## Searching crystals that contain germanium for a chosen transverse speed of sound

This search goes through 11 crystals that contain germanium to find a transverse speed of sound of 4.0 km/s, within 0.1 km/s. One candidate is calculated at a time, using PBEsol in GPAW.

The mean atomic mass is already known for every candidate:

| candidate | mean atomic mass (u) |
|---|---|
| Mg6SiGeSn (Imm2) | 41 |
| TiTaGe2 (Amm2) | 94 |
| TiVGe2 (Pmmm) | 61 |
| Si2GeSnO8 (Cmm2) | 31 |
| Ge3Sn (P-4m2) | 84 |
| TaWSi2Ge2 (P4/mmm) | 94 |
| Hf2SiGeO8 (P2/m) | 49 |
| ZnBeGe2As2P2 (C2) | 54 |
| Ge2SeS (P4/mmm) | 64 |
| Si3GeSn2 (Imm2) | 66 |
| Si4Ge3C (P-43m) | 43 |

The search relies on a trend seen in earlier results for crystals that contain germanium. Those with a higher mean atomic mass mostly have a lower transverse speed of sound.

For a start, ZnBeGe2As2P2 is taken. Its transverse speed of sound is 3.4 km/s.

The value lies below the target, so the next candidate needs a lower mean atomic mass. Si4Ge3C, with 43 u, gives 4.0 km/s.

This is the crystal the search was aiming for.